For InSb (rock salt), the biaxial strain in the (001) plane is sought at which the mean nearest-neighbour distance amounts to 3.0314 Å, with a tolerance of 0.0010 Å. Calculations with r2SCAN in GPAW 26.7.0 serve to find it. The settings open to calculation are restricted to 0, +0.5, +1 and +1.5 %.

The search is begun at 0 %, where 3.0349 Å is obtained. The first run was made at the outermost setting available, and the value it gave lies above the target. Only settings on one side therefore remain, and the next run is made at +1 %, which gives 3.0221 Å. A linear estimate from the last two runs places the target at about +0.27 %. The run is therefore made at +0.5 %, the nearest available setting, and yields 3.0288 Å. Although the results for the neighbouring settings 0 % and +0.5 % lie on either side of the target of 3.0314 Å, both fall outside the tolerance. The best available result is therefore that for +0.5 %, namely 3.0288 Å. If the result is assumed to vary linearly between 0 % and +0.5 %, the target corresponds to about +0.29 %.